## Finding the right strain along [0001] under uniaxial stress for a chosen uniaxial stress in Sc2InN3 (P-3m1)

For Sc2InN3 (P-3m1), the aim is a uniaxial stress of 3.283 GPa, within 0.700 GPa. The question is what strain along [0001] under uniaxial stress gets there, and PBEsol calculations in SIESTA answer it. Not every setting is open to calculation. Runs can be carried out at -2, -1, +1 and +2 % only.

Starting at +2 %, the calculation gives 6.913 GPa. It is well established that more stretching needs more tensile stress. Given that the current value is too high, -1 % is the natural next choice, and it yields -3.439 GPa. By a linear estimate from the last two runs, the target lies near +0.9 %. The run at +1 %, the nearest setting available, gives 3.459 GPa. This lands close enough to the target of 3.283 GPa, and the search stops there.

Here are all of those runs side by side, in the order in which they were carried out.

| strain (%) | uniaxial stress (GPa) |
|---|---|
| 2 | 6.913 |
| -1 | -3.439 |
| 1 | 3.459 |